Which of 9 crystals of space group Cm that contain fluorine has a longitudinal speed of sound of 5.7 km/s, within 0.1 km/s? The longitudinal speed of sound is determined for one candidate at a time with UPET 0.3.1 using PET-MAD-S 1.6.

As a starting point, the mean nearest-neighbour distance of every candidate is available from earlier calculations, and these values are given in the following table.

| candidate | mean nearest-neighbour distance (Å) |
|---|---|
| BaMgCl2F2 | 2.264 |
| Mg2Zn2H5F3 | 1.844 |
| Ba2Sn2N3F3 | 2.236 |
| BaMgI2F2 | 2.419 |
| Mg2Zn2HF7 | 1.905 |
| MgZnH3F | 1.834 |
| LiAgF2 | 2.056 |
| Cs2LiGaHF5 | 2.097 |
| BaMgBr2F2 | 2.324 |

For crystals of space group Cm that contain fluorine, earlier results show that the mean nearest-neighbour distance and the longitudinal speed of sound mostly move in opposite directions, with a larger mean nearest-neighbour distance usually coinciding with a lower longitudinal speed of sound, and the search made use of this.

1. Ba2Sn2N3F3 is taken as the first candidate and yields 4.7 km/s.
2. Since the target is undershot, the next candidate is Cs2LiGaHF5, whose mean nearest-neighbour distance is smaller at 2.097 Å, and it returns 3.1 km/s.
3. With Cs2LiGaHF5 the search moves away from the target, which indicates that the mean nearest-neighbour distance alone does not decide the outcome. Since the target is undershot, the next candidate is MgZnH3F, whose mean nearest-neighbour distance is smaller at 1.834 Å, and it returns 5.8 km/s.

As this result meets the target within the tolerance, this crystal is the one being looked for, and the search was complete after three runs.